**Locating a crystal with a given exciton binding energy among crystals of four elements**

An exciton binding energy of 0.51 eV is wanted, within 0.03 eV. The candidates are 11 crystals of four elements. Each is calculated in turn, with HSE06+BSE in VASP 6.6.1. For the structures, an earlier relaxation with r2SCAN was used. The refractive index at 589 nm with excitons of each candidate is known from earlier calculations. The values are listed below.

```
candidate  structure  refractive index at 589 nm, with excitons
Sr2NbInO6      Fm-3m                                       2.19
SrCaTi2O6         R3                                       2.20
AgCSN            R3m                                       2.07
CaTi2PbO6       Pmm2                                       2.32
LiAlC2O6         R-3                                       1.76
Sr2NbGaO6      Fm-3m                                       2.22
Ba2TaFeO6      Fm-3m                                       2.36
Ba2TaInO6      Fm-3m                                       2.13
Na2BeSnS4        I-4                                       2.40
Sr2NbAlO6      Fm-3m                                       2.20
Ba3TaNbO8        R3m                                       1.98
```

Among crystals of four elements, a higher refractive index at 589 nm with excitons has mostly been found together with a smaller exciton binding energy. The choice of candidates is guided by this.

For Na2BeSnS4, taken first, an exciton binding energy of 0.37 eV is found. Too low a value is found. Next comes Ba2TaFeO6, whose refractive index at 589 nm with excitons is lower, at 2.36. The result is 0.50 eV. This crystal meets the requirement. The search is finished after two runs.